Searching films with (110) faces for a target ionisation energy

This search looks among 11 films with (110) faces for one whose ionisation energy equals 8.005 eV, within 0.100 eV. Candidates are calculated one after the other with HSE06@PBE in GPAW 26.7.0. The calculations start from structures that were relaxed earlier with PBE. The following table gives the band gap of the candidates, as obtained in earlier calculations.

<table>
<tr><th>candidate</th><th>crystal structure</th><th>film</th><th>band gap (eV)</th></tr>
<tr><td>LiSi2N3(110)</td><td>Cmc2_1</td><td>4.6 Å</td><td>4.5</td></tr>
<tr><td>Pb2SeS(110)</td><td>P4mm</td><td>15.3 Å</td><td>1.2</td></tr>
<tr><td>K3GaP2(110)</td><td>C2/c</td><td>21.8 Å</td><td>1.8</td></tr>
<tr><td>GaP(110)</td><td>–</td><td>12 Å, P at the surface</td><td>1.9</td></tr>
<tr><td>Si5Se2S8(110)</td><td>–</td><td>10 Å, Se at the surface</td><td>3.1</td></tr>
<tr><td>Ta2O5(110)</td><td>Cmmm</td><td>3.7 Å</td><td>4.7</td></tr>
<tr><td>NaC(110)</td><td>I4_1/acd</td><td>7.2 Å</td><td>4.6</td></tr>
<tr><td>Ge2N2O(110)</td><td>Imm2</td><td>8.8 Å</td><td>2.9</td></tr>
<tr><td>ZnTe(110)</td><td>zinc blende</td><td>17.5 Å</td><td>2.2</td></tr>
<tr><td>MgHfN2(110)</td><td>I-42d</td><td>3.4 Å</td><td>2.4</td></tr>
<tr><td>Na2BrF(110)</td><td>P4/mmm</td><td>8.4 Å</td><td>6.0</td></tr>
</table>

Earlier results for films with (110) faces show that those with a larger band gap mostly have a higher ionisation energy. The next candidate is chosen with this in mind.

Starting with Ge2N2O(110), the calculated ionisation energy is 7.722 eV. To bring the value up, the next candidate should have a larger band gap. The choice is LiSi2N3(110), at 4.5 eV, which gives 6.098 eV. The calculation for LiSi2N3(110) did not follow the rule of thumb and moved away from the target. This means the band gap does not account for everything, and further candidates are tried. To bring the value up, the next candidate should have a larger band gap. The choice is Ta2O5(110), at 4.7 eV, which gives 8.016 eV. This value matches 8.005 eV within the tolerance, so this crystal is the one that was looked for.